The aim is to find the pressure at which the lattice parameter a of TaAlGe2O6 (P4/mmm) reaches 3.810 Å, within 0.005 Å. This is determined by calculations with PBEsol in GPAW. Calculations can be carried out only at the following settings: 0, 5, 10 and 20 GPa.

Starting at 0 GPa, the calculation gives 3.863 Å. At this stage the result was too high. It is known that pressure usually shortens the lattice parameters. Accordingly, the search moved to 5 GPa, where the calculated value was 3.834 Å. Drawing a straight line through the two latest results gives about 9.1 GPa for the target. The run is made at 10 GPa, the nearest available setting, and yields 3.808 Å. This meets the target: at 10 GPa the value is 3.808 Å, after three runs.

The following table gives all runs in order of execution.

| pressure (GPa) | a (Å) |
|---|---|
| 0 | 3.863 |
| 5 | 3.834 |
| 10 | 3.808 |